This search concerns 10 crystals of space group I4_1/a, of which one with an elastic constant C13 within 4.0 GPa of 33.3 GPa is to be found. Each candidate is evaluated separately in VASP 6.6.1 with PBEsol.

The table below lists the mean nearest-neighbour distance of the candidates, as determined in earlier calculations.

| candidate | mean nearest-neighbour distance (Å) |
|---|---|
| GeSnO4 | 1.8387 |
| HfGeO4 | 1.8362 |
| BaWO4 | 1.9483 |
| CaMoSe4 | 2.4394 |
| AgTcO4 | 1.8441 |
| BaMoO4 | 1.9321 |
| InAsO4 | 1.8067 |
| CaMoS4 | 2.3107 |
| LaAsO4 | 1.8457 |
| KTcO4 | 1.8901 |

Among crystals of space group I4_1/a, a larger mean nearest-neighbour distance has mostly been found together with a lower elastic constant C13 in earlier results, and the search is guided accordingly. AgTcO4 was calculated first and yielded 49.4 GPa. Since the value was above the target, BaMoO4 was tried next, with a larger mean nearest-neighbour distance of 1.9321 Å. The result was 45.4 GPa. To bring the value down, the search moved to a larger mean nearest-neighbour distance: BaWO4, with 1.9483 Å, gave 43.9 GPa. As the last result is too high, CaMoS4, with a larger mean nearest-neighbour distance (2.3107 Å), was calculated next and gave 33.2 GPa. This crystal reproduces 33.3 GPa within the tolerance and is therefore the one that was looked for.